## The substitution energy of point defects in crystals that contain aluminium and a search for a chosen value

Suppose we want a crystal with a substitution energy of 3.7 eV, give or take 0.1 eV, among 12 point defects in crystals that contain aluminium. We calculate the substitution energy of the candidates one by one with r2SCAN, using the unnamed code.

Earlier calculations already give the distance to the site's neighbours of each candidate, as listed in the following table.

```json
[
  {"candidate": "AlCuSe2", "crystal structure": "I-42d", "defect": "Br-doped, cell of 32 atoms", "mean distance to neighbours (Å)": 3.15},
  {"candidate": "HfAl3", "crystal structure": "I4/mmm", "defect": "Ta-doped, cell of 40 atoms", "mean distance to neighbours (Å)": 2.85},
  {"candidate": "AlGa4P2N3", "crystal structure": "R3m", "defect": "Si-doped, cell of 30 atoms", "mean distance to neighbours (Å)": 2.34},
  {"candidate": "Ti2AlN", "crystal structure": "P6_3/mmc", "defect": "Nb-doped, cell of 32 atoms", "mean distance to neighbours (Å)": 2.16},
  {"candidate": "AlGa2In2Sb5", "crystal structure": "R3m", "defect": "Ge-doped, cell of 40 atoms", "mean distance to neighbours (Å)": 2.74},
  {"candidate": "Y3Ti3Al2C2", "crystal structure": "P4mm", "defect": "In-doped, cell of 30 atoms", "mean distance to neighbours (Å)": 3.19},
  {"candidate": "Al7As5P2", "crystal structure": "R3m", "defect": "Sn-doped, cell of 42 atoms", "mean distance to neighbours (Å)": 2.61},
  {"candidate": "Al6C3N2", "crystal structure": "R-3m", "defect": "Ga-doped, cell of 44 atoms", "mean distance to neighbours (Å)": 1.93},
  {"candidate": "GaAl3N4", "crystal structure": "Pm", "defect": "Si-doped, cell of 32 atoms", "mean distance to neighbours (Å)": 1.78},
  {"candidate": "ScZnAlO4", "crystal structure": "R3m", "defect": "Si-doped, cell of 28 atoms", "mean distance to neighbours (Å)": 1.75},
  {"candidate": "ZrAl2Ga", "crystal structure": "I4/mmm", "defect": "Sn-doped, cell of 36 atoms", "mean distance to neighbours (Å)": 2.98},
  {"candidate": "AlGaIn2Sb4", "crystal structure": "P3m1", "defect": "Mg-doped, −2.4% biaxial strain in the (0001) plane, cell of 32 atoms", "mean distance to neighbours (Å)": 2.73}
]
```

Earlier results for point defects in crystals that contain aluminium show that those with a larger distance to the site's neighbours mostly have a lower substitution energy. We used this to guide our choice of candidates.

Our first choice is In-doped Y3Ti3Al2C2, with a calculated substitution energy of -0.3 eV. That lies below the target, so we move to Si-doped ScZnAlO4, which has a smaller distance to the site's neighbours of 1.75 Å. The calculation gives 3.7 eV. This crystal fulfils the target of 3.7 eV. It is the one we were looking for, found after two runs.